We want the strain along [1-100] under uniaxial stress at which Co (hcp) has a volume per atom of 10.377 Å³, give or take 0.009 Å³. I used PBEsol in the unnamed plane-wave code to find it. I can only run it at -2, -1, 0, +1 and +2 %.

The first run, at -2 %, gives 10.290 Å³. Right now the value is too low. Since stretching a crystal usually gives it more volume, I moved to 0 %. The value there is 10.372 Å³. That is close enough to the target of 10.377 Å³, and I stopped there.